## Target longitudinal speed of sound among crystals of space group P-4m2 that contain sulfur

Which of 8 crystals of space group P-4m2 that contain sulfur has a longitudinal speed of sound of 7.0 km/s, within 0.1 km/s? Candidates are calculated one at a time with PBEsol in the unnamed plane-wave code. The table gives the known mean atomic mass for every candidate.

```
candidate	mean atomic mass (u)
Hg2TeS	140.2
Zn6SeS5	52.6
CuInS2	60.6
Ga3CuP2S2	49.8
Al3CuP2S2	33.8
Zn2SeS	60.4
Cd6SeS5	76.1
ZnCuS2	48.3
```

We rely on a trend found in earlier results for crystals of space group P-4m2 that contain sulfur. A higher mean atomic mass there mostly comes with a lower longitudinal speed of sound. This trend informs which candidate to try.

Starting with Zn6SeS5, the result is 5.2 km/s. Too low a result calls for a lower mean atomic mass. The candidate Al3CuP2S2, at 33.8 u, gives 7.0 km/s. The crystal therefore meets the target. No further candidates were examined.